Screening crystals that contain magnesium for a wanted minimum direct gap

Out of 13 crystals that contain magnesium, which one has a minimum direct gap of 2.05 eV, to within 0.10 eV? I calculated the candidates one by one with HSE06@PBE in GPAW 26.7.0. All structures used here come from an earlier relaxation with LDA. The table below lists the mean atomic mass of each candidate, which is known in advance.

<table>
<tr><th>candidate</th><th>mean atomic mass (u)</th></tr>
<tr><td>Mg3ZnS4 (P3m1)</td><td>33.3</td></tr>
<tr><td>Mg5HgTe6 (P3m1)</td><td>90.6</td></tr>
<tr><td>MgZn2CdO4 (Pm)</td><td>41.4</td></tr>
<tr><td>MgZn2S3 (P3m1)</td><td>41.9</td></tr>
<tr><td>Mg2SiGeN4 (Pc)</td><td>25.7</td></tr>
<tr><td>Mg3Cd4HgS8 (Pm)</td><td>61.2</td></tr>
<tr><td>MgO (P6_3/mmc)</td><td>20.2</td></tr>
<tr><td>MgSiAs2 (Pna2_1)</td><td>50.6</td></tr>
<tr><td>Mg6ZnCdS8 (Cmmm)</td><td>36.3</td></tr>
<tr><td>MgO (zinc blende)</td><td>20.2</td></tr>
<tr><td>MgO (P4_2/mnm)</td><td>20.2</td></tr>
<tr><td>MgBe2P2 (P-3m1)</td><td>20.9</td></tr>
<tr><td>KMgSb (P4/nmm)</td><td>61.7</td></tr>
</table>

Earlier results show that, for crystals that contain magnesium, those with a higher mean atomic mass mostly have a smaller minimum direct gap. The choice of candidates follows this.

The first candidate is Mg2SiGeN4, with a minimum direct gap of 5.17 eV. This is too high. Going to a higher mean atomic mass leads to KMgSb, at 61.7 u, which gives 1.97 eV. With this result the crystal counts as a match for 2.05 eV, and no further candidates need to be checked.